For Te (P3_221), what strain along [0001] under uniaxial stress gives a band gap of 0.271 eV within 0.020 eV? Calculations with r2SCAN, done in VASP, will tell us. The available settings are 0, +1.2, +2.4 and +3.6 %. Any answer therefore has to be one of these values.

A first run at 0 % returns 0.493 eV.

We started at the edge of the range of settings. That result was too high, which left only the settings on one side as candidates. Of these, +2.4 % came next, with a result of 0.262 eV. This meets the target within the tolerance, and the search stops here. All together, two runs were made.